I look for a maximum atomic spin moment of 7.07 μB, within 0.20 μB, among 11 crystals that contain silicon. The calculations are done with PBE+U in VASP 6.6.1, one crystal at a time.

From earlier calculations I already know the volume per atom of each candidate:

```json
[
  {"candidate": "Eu4Si3GeSn2", "structure": "Amm2", "volume per atom (Å³)": 26.03},
  {"candidate": "Li2Mn5Si4O14", "structure": "P1", "volume per atom (Å³)": 11.88},
  {"candidate": "BaNa4GdSi8", "structure": "Ima2", "volume per atom (Å³)": 24.25},
  {"candidate": "Na2MnSiO5", "structure": "P4/nmm", "volume per atom (Å³)": 11.96},
  {"candidate": "Ba4EuAl2Si7", "structure": "C2/m", "volume per atom (Å³)": 27.18},
  {"candidate": "Co2Si4Pb3O14", "structure": "C2", "volume per atom (Å³)": 12.95},
  {"candidate": "Gd4Rh9Si5", "structure": "R-3m", "volume per atom (Å³)": 16.77},
  {"candidate": "MgNi3Si2O8", "structure": "P-3m1", "volume per atom (Å³)": 10.59},
  {"candidate": "K3FeSi2O7", "structure": "P6_3/mmc", "volume per atom (Å³)": 14.18},
  {"candidate": "BaVSi3O9", "structure": "Cc", "volume per atom (Å³)": 13.68},
  {"candidate": "BaCo2Si2O8", "structure": "P1", "volume per atom (Å³)": 15.63}
]
```

Within crystals that contain silicon, earlier results point to a trend: the volume per atom and the maximum atomic spin moment mostly increase together. I choose the next candidate with this in mind.

I start with Na2MnSiO5, whose maximum atomic spin moment comes out at 3.01 μB. That is too low, so I turn to a crystal with a larger volume per atom: BaNa4GdSi8, at 24.25 Å³. It gives 7.04 μB. That meets the target 7.07 μB within the tolerance, so the search ends with this crystal.